The question is which biaxial strain in the (100) plane brings the volume per atom of GaInSbP (Pmm2) to 27.131 Å³, within 0.080 Å³. Calculations with SevenNet-l3i5+D3(BJ) in SevenNet 0.13.0 answer it. The available settings are -2.4, -1.2, 0, +1.2 and +2.4 %. No others can be run.

Starting at +2.4 % yields 27.713 Å³. The value so far is too high. It is known that stretching a crystal usually gives it more volume. This points to +1.2 %. The run there gave 27.306 Å³.

The value improved but still misses the target. The search moves on to -1.2 % and gets 26.545 Å³. One result is above the target, the other below: at -1.2 % and +1.2 %. The next run, at 0 %, lies between them. It yields 26.916 Å³. The search ends without a match. The target of 27.131 Å³ lies between the results for 0 % and +1.2 %. Both results fall outside the tolerance. +1.2 % comes closest, with 27.306 Å³. Linear interpolation puts the target at about +0.7 %.